# The density across crystals of space group P4_2/nmc and how to hit a target

Which of 14 crystals of space group P4_2/nmc has a density of 2.925 g/cm³, within 0.300 g/cm³? We calculate the density for one candidate at a time with PBE in VASP 6.6.1.

The mean atomic mass is already known for each candidate and is listed below.

| candidate | mean atomic mass (u) |
|---|---|
| MgB2 | 15 |
| SnSe2 | 92 |
| GaTl2 | 159 |
| Mg2Se | 43 |
| NaP2 | 28 |
| YZr2 | 90 |
| PbO2 | 80 |
| P2S | 31 |
| HfB2 | 67 |
| NaIr2 | 136 |
| Al2Cu | 39 |
| Pb2Se | 164 |
| Bi2Te | 182 |
| Sn2S | 90 |

For crystals of space group P4_2/nmc, a higher mean atomic mass has mostly gone along with a higher density in earlier results. That trend guides which candidate to try. The search opens with MgB2, and its density is 2.101 g/cm³. The value falls short, so we move to NaP2, with a higher mean atomic mass of 28 u, and obtain 2.413 g/cm³. From a linear estimate based on the last two results, the target lies at a mean atomic mass of about 49 u. Among those left, Mg2Se is nearest (43 u) and gives 2.826 g/cm³. This crystal fits the target of 2.925 g/cm³, which ends the search.